### Search for a target minimum direct gap among crystals that contain rubidium

We search 11 crystals that contain rubidium for a minimum direct gap of 3.401 eV, allowing a tolerance of 0.200 eV. Each candidate is treated individually with VASP at the LAK level. The crystal structures were relaxed beforehand with PBE. The table below lists the previously known mean atomic mass of each candidate.

| candidate | mean atomic mass (u) |
|---|---|
| RbNaTa2O6 (P4/mmm) | 57 |
| CsRbSn2I6 (P4/mmm) | 122 |
| Rb2CaMgF6 (Fm-3m) | 35 |
| Rb2Sn2I3Cl3 (Pmmm) | 90 |
| Rb2Pd3Se4 (Fddd) | 90 |
| RbAsF6 (R-3) | 34 |
| Rb2Ge2I3Cl3 (Pmmm) | 80 |
| Rb2Pd3S4 (Fddd) | 69 |
| Rb2Sr2I3Cl3 (Pmmm) | 83 |
| Rb2TiCl6 (Fm-3m) | 48 |
| Rb2Pd3Te4 (Fddd) | 111 |

The choice of the next candidate is informed by earlier results for crystals that contain rubidium, in which the minimum direct gap tends to be smaller where the mean atomic mass is higher.

We begin with Rb2Pd3Se4, for which the minimum direct gap comes out as 1.315 eV. This result is too low, so a crystal with a lower mean atomic mass is chosen next: Rb2Pd3S4, with a mean atomic mass of 69 u. It gives 1.706 eV. With the result too low, Rb2TiCl6 is selected for its lower mean atomic mass (48 u). Its calculated value is 2.663 eV. The value lies below the target. The next candidate, Rb2CaMgF6, has a lower mean atomic mass of 35 u and gives 7.506 eV. After four runs, no crystal satisfying the criterion was identified. The closest result is 2.663 eV for Rb2TiCl6. According to the guiding rule and the data collected, the sought crystal should exhibit a mean atomic mass between 35 u and 48 u, and none of the candidates not yet examined lies there.